The volume per atom of TaV2MoS8 (P-6m2) should come to 17.782 Å³, within 0.030 Å³. Runs with PBE+D3(BJ) in GPAW search for the biaxial strain in the (0001) plane that gives it. Settings are limited to 0, +0.75, +1.5 and +2.25 %.

The search starts at +2.25 %, which gives 17.985 Å³. Because stretching a crystal usually gives it more volume, a value that is too high points to +1.5 % as the next setting. It gives 17.796 Å³. This is within tolerance of the target, so the search ends.